## Selection of a crystal with a target elastic constant C13 from crystals of three elements

This section describes a search among 9 crystals of three elements for an elastic constant C13 of 103.93 GPa, with a tolerance of 2.00 GPa. Calculations are performed with SevenNet-l3i5 in SevenNet 0.13.0, one candidate at a time.

The volume per atom of each candidate, known from earlier calculations, is listed below.

| candidate | structure | volume per atom (Å³) |
|---|---|---|
| LaMnZn2 | P4/mmm | 19.2 |
| Co2Ni2Pd | R-3m | 11.8 |
| MgPtO2 | R-3m | 11.8 |
| CdSbO3 | R3 | 14.1 |
| Al3Cu3Ru2 | P-6m2 | 14.7 |
| Al2NiCu2 | R3m | 12.8 |
| Al2CoIr | P4/mmm | 12.5 |
| Co4NiGe10 | I4/mmm | 14.8 |
| Zn7Se5S2 | R3m | 22.7 |

Earlier results for crystals of three elements show that those with a larger volume per atom mostly have a lower elastic constant C13. This is used to guide the choice of candidates.

As the first candidate, Al2CoIr is calculated, and its elastic constant C13 comes out as 182.97 GPa. The last result exceeds the target. A candidate with a larger volume per atom is therefore calculated: LaMnZn2 (19.2 Å³), which yields 54.72 GPa. The last result falls short of the target. A candidate with a smaller volume per atom is therefore calculated: Co4NiGe10 (14.8 Å³), which yields 105.07 GPa. The search ends here, since this crystal reaches the target of 103.93 GPa within the tolerance after three runs.